This section describes a search: at which share of Sn replaced by Hf does the lattice parameter c of CaSnO3 (Pnma) come to 5.5552 Å, within 0.0005 Å? The calculations were done with SevenNet-l3i5+D3(BJ), using SevenNet 0.13.0. Only the settings 0, 25, 50, 75 and 100 % can be computed, and the search is restricted to these values.

Our starting point is 0 %, which gives 5.5445 Å. Because the first run already sat at the end of the range and came out too low, every remaining setting lies on one side of it. We therefore continued with 25 % and obtained 5.5480 Å. Drawing a straight line through the last two results, we expect the target at about 76 %. The nearest setting we can use is 75 %, and it gives 5.5524 Å. The result moved toward the target without reaching it. Going further, to 100 %, gives 5.5550 Å. This is within the tolerance, so the search ends here.